Calculations with r2SCAN, performed in VASP 6.6.1, are used to find the thickness of a hydrogen-capped film with (11-20) faces at which Si2GeSn (R3m) has a band gap of 1.24 eV, allowing a deviation of 0.05 eV. Calculations are available only at the settings 4.1, 6.2, 8.3 and 10.3 Å.

The search begins at 6.2 Å, where the result is 1.72 eV. The first result exceeds the target. To learn which way the value changes, a second run is made at 4.1 Å, and it yields 2.31 eV. Because the last step increased the distance to the target, the direction is reversed, and the run at 8.3 Å gives 1.43 eV. The last run came closer but fell short, so the setting is moved further, to 10.3 Å. This gives 1.26 eV. Since this value is within the tolerance of the target value, no further runs are needed.